Using VASP at the PBE level, we searched for the biaxial strain in the (0001) plane giving Si5SnC6 (P3m1) a density of 4.19 g/cm³, within 0.01 g/cm³. We can carry out calculations at -2.4, -1.6, -0.8 and 0 %, and at no other settings.

The first run, at 0 %, gives 4.01 g/cm³. The value so far is too low. Since stretching a crystal usually lowers its density, the next run uses -0.8 %, which gives 4.07 g/cm³. From the last two runs, a linear estimate gives roughly -2.40 %. The run at -2.4 %, the closest available, yields 4.19 g/cm³. That is within the tolerance of the target, so the search stops here.